Aim of this experiment: find the strain along [100] under uniaxial stress that brings the band gap of Ga3AlAs4 (I-42m) to 0.61 eV (tolerance 0.01 eV). Method: rev-vdW-DF2, as implemented in VASP. The calculations used structures that had first been relaxed with PBEsol. The runs can only be carried out at the following settings: 0, +1, +2 and +3 %.

The first run, at 0 %, gives 0.66 eV. Because the opening run was made at an extreme setting and already gave a value that is too high, the search can only move in one direction. We continue with +2 %, which yields 0.55 eV. The last two runs, joined by a straight line, point to roughly +0.9 %. At +1 %, the nearest setting available, the result is 0.61 eV. The result is within the tolerance, which completes the search. In total we made three runs.